Which of 13 crystals of space group P6_3/mmc has an elastic constant C11 of 67.13 GPa, within 10.00 GPa? I calculated the elastic constant C11 with PET-OMat-S in UPET 0.3.1, one candidate at a time. Here is the mean nearest-neighbour distance of each candidate, as found in earlier calculations.

```
candidate  mean nearest-neighbour distance (Å)
Pt2Sn3                                   2.763
La2Ge                                    3.204
LuIn3C3                                  2.318
HfCu3                                    2.645
GdCrGe3                                  2.605
Ti2AlSn                                  2.864
Hf4AlN3                                  2.336
Nb2Al3Ni                                 2.580
BaReO3                                   2.228
GdAgPb                                   3.023
CaMg2                                    3.255
AlW2N                                    2.337
Zr2AgC                                   2.491
```

Earlier results offer a useful hint for crystals of space group P6_3/mmc. Those with a larger mean nearest-neighbour distance mostly have a lower elastic constant C11, so I chose with that in mind. The first candidate is GdAgPb, and its elastic constant C11 comes out as 113.92 GPa. The result is above the target, so I picked La2Ge, whose mean nearest-neighbour distance is larger at 3.204 Å. It gives 70.54 GPa. That value is what I was looking for, so the search ends with this crystal.